To find the pressure that gives TiWN2 (R-3m) a density of 11.32 g/cm³ (within 0.02 g/cm³), I ran VASP with PBEsol at several settings. Keep in mind that the settings are limited to 0, 4, 8 and 16 GPa.

First I tried 0 GPa. The result was 11.20 g/cm³. The value is too low. From physics, pressure raises the density. So the next run uses 4 GPa. The result is 11.32 g/cm³. This lies within the tolerance of the target. The search took two runs.